Screening crystals that contain aluminium by their effective hole mass

The task is to find, among 13 crystals that contain aluminium, a crystal whose effective hole mass is 0.421 mₑ, allowing a deviation of 0.040 mₑ. We calculate the candidates one after another with WC in SIESTA 5.4.2.

Earlier calculations have already given the band gap of every candidate. These values are collected in the following table.

```
candidate    structure  band gap (eV)
Al3InP4            R3m          1.058
AlCdS2Cl          P2/m          1.219
Al3GaS6             R3          1.798
Sc5AlN6          P-6m2          0.690
Lu2ScAlO6         C2/m          3.804
YAl2InN4          P2/m          1.241
YScAlInN4         P2/m          1.413
AlGa6As3P4         R3m          0.964
AlGa3In2N6        P31m          1.222
Al3Ga3AsP5          Cm          1.362
Sc2AlGaN4           Cm          0.940
ScAlGa2O6         C2/m          1.656
Li3AlGa2SO5         P1          2.938
```

Among crystals that contain aluminium, a larger band gap has mostly gone together with a larger effective hole mass in earlier results. This helps us decide which candidate to try next.

A first calculation is made for Li3AlGa2SO5. The result is 1.039 mₑ. We are above the target, so we look for a smaller band gap. The choice falls on YScAlInN4, with 1.413 eV, which gives 0.804 mₑ. The result exceeds the target. Following the rule of thumb, we move to a smaller band gap and calculate Sc5AlN6, whose band gap is 0.690 eV. The result is 0.351 mₑ. The last two results define a straight line, which reaches the target at a band gap of approximately 0.802 eV. The remaining candidate nearest to this is Sc2AlGaN4, with 0.940 eV, and it gives 0.426 mₑ. With this result we have found the crystal we were looking for, and no further candidates need to be examined.